This section asks which of 15 crystals that contain selenium reaches a minimum direct gap of 1.424 eV, to within 0.100 eV. Candidates are calculated one by one with PBE in VASP. For all candidates, the mean atomic mass is known in advance. It is listed in the following table.

```
candidate,structure,mean atomic mass (u)
Mg5HgTe4Se2,P3m1,83
CsLaTeSe,Pmm2,120
TaNbSe5,Pmn2_1,96
LaGaSe3,R3c,89
SrHgPbSe3,P-6,122
CaY2Se4,spinel,76
Rb2CdSe2O6,R-3m,49
Mg3Cd3Se5S,P3m1,70
MgZn3TeSe2S,Pm,67
La2Se2S,P-6m2,94
SnPSe3,P2_1/c,77
Be3CdSe2S2,P3m1,45
Pb4Se3S,P4/mmm,137
CdPbSe2,R-3m,119
Ca2SeSO6,Pmn2_1,29
```

The choice of candidates rests on earlier results for crystals that contain selenium. In these, the minimum direct gap is mostly smaller where the mean atomic mass is higher.

The first candidate is TaNbSe5. Its minimum direct gap comes out as 0.673 eV.

Being below the target, this calls for a candidate with a lower mean atomic mass. SnPSe3, at 77 u, gives 1.442 eV.

The target was 1.424 eV, and this result lies within the tolerance. This crystal is therefore the one that was sought.